At which strain along [0001] under uniaxial stress does the volume per atom of NaScF4 (R-3m) reach 12.175 Å³, within 0.009 Å³? PBEsol calculations in SIESTA answer this. No setting other than 0, +0.8, +1.6 and +2.4 % can be run.

The first run, at +2.4 %, gives 12.295 Å³. The value so far is too high. Since stretching a crystal usually gives it more volume, the next setting is +0.8 %, which gives 12.171 Å³.

The result is close enough to 12.175 Å³, and the search ends here. Interpolation between runs puts the exact value of 12.175 Å³ at about +0.852 %.